# Screening crystals of two elements for a target volume per atom

Among 15 crystals of two elements, I'm looking for one whose volume per atom comes to 16.23 Å³, within 0.90 Å³. Method: PBE in VASP, one candidate per run. Each candidate's mean atomic mass is already available. The list:

```
candidate     structure  mean atomic mass (u)
SnF3              P-62m                    44
ZrH4               Cmmm                    19
Bi3H           P6_3/mmc                   157
NaCu2            P6/mmm                    50
In3P               R-3m                    94
AsTe2             P-4m2                   110
Cu2Au      antifluorite                   108
Na2B             P4/mmm                    19
Al6Pt            P6/mmm                    51
Al2Pt              P4mm                    83
GeCl2            P6/mmm                    48
BeH            P6_3/mmc                     5
Al5P2                C2                    28
TiSi             P4/nmm                    38
PbO                Pbcm                   112
```

Guide for the choice: in earlier results for crystals of two elements, those with a higher mean atomic mass mostly also have a larger volume per atom. Starting with AsTe2, the calculated volume per atom is 31.42 Å³. Too high. Going to a lower mean atomic mass, I picked ZrH4 (19 u), which gives 7.99 Å³. The last two results, joined by a straight line, point to a mean atomic mass of about 51 u. Among the candidates left, Al6Pt is nearest, with 51 u, and gives 20.86 Å³. A linear estimate from the two most recent results suggests a mean atomic mass of approximately 39 u. The nearest remaining candidate is TiSi, with 38 u, which yields 15.23 Å³. A straight line through the last two results puts the target at a mean atomic mass of about 40 u. Among the remaining candidates, SnF3 comes nearest, at 44 u. It gives 15.28 Å³. The result is below the target, so the next candidate should have a higher mean atomic mass. NaCu2 has 50 u and comes out at 15.72 Å³. That is the one. Finished after six runs.